Strain along [110] under uniaxial stress needed for a chosen uniaxial stress in ZrMo2 (cubic Laves)

Goal: find the strain along [110] under uniaxial stress that gives ZrMo2 (cubic Laves) a uniaxial stress of 2.9 GPa, to within 0.3 GPa. Each run is a PBEsol calculation in VASP. The search is limited to -1.6, -0.8, +0.8 and +1.6 %. Runs at other settings are not possible.

At -0.8 %, the first run gives -1.4 GPa. Because more stretching needs more tensile stress, a result that is too low calls for a move toward +0.8 %. That run gives 1.4 GPa. A straight line through the last two runs reaches the target near +1.66 %. The closest available setting is +1.6 %, which gives 2.7 GPa. The value is close enough. The search ends after three runs.